For 10 crystals that contain molybdenum, the question is which one has a minimum direct gap of 2.234 eV within 0.060 eV. Runs use PBE with CP2K 2026.2, one crystal at a time. The crystal structures were relaxed beforehand with rev-vdW-DF2. The mean atomic mass is already known for each candidate:

```json
[
  {"candidate": "WMoSeS3", "structure": "P3m1", "mean atomic mass (u)": 75.8},
  {"candidate": "W3MoTe8", "structure": "Pmm2", "mean atomic mass (u)": 139.0},
  {"candidate": "WMo2Se6", "structure": "P3m1", "mean atomic mass (u)": 94.4},
  {"candidate": "WMo3O12", "structure": "Pm", "mean atomic mass (u)": 41.5},
  {"candidate": "WMoO6", "structure": "Pm", "mean atomic mass (u)": 47.0},
  {"candidate": "W3MoS8", "structure": "Imm2", "mean atomic mass (u)": 75.3},
  {"candidate": "WMoTe4", "structure": "Cm", "mean atomic mass (u)": 131.7},
  {"candidate": "Mo2Te3Se", "structure": "P3m1", "mean atomic mass (u)": 108.9},
  {"candidate": "WMoO6", "structure": "Pmc2_1", "mean atomic mass (u)": 47.0},
  {"candidate": "WMoSe4", "structure": "P-6m2", "mean atomic mass (u)": 99.3}
]
```

Earlier results for crystals that contain molybdenum show that those with a higher mean atomic mass mostly have a smaller minimum direct gap. This trend guides the choice of candidates, and it applies only to crystals that contain molybdenum. First candidate: WMoSeS3, giving 1.578 eV. The next candidate, WMo3O12, has a lower mean atomic mass of 41.5 u and gives 2.180 eV. The result for WMo3O12, 2.180 eV, meets the target.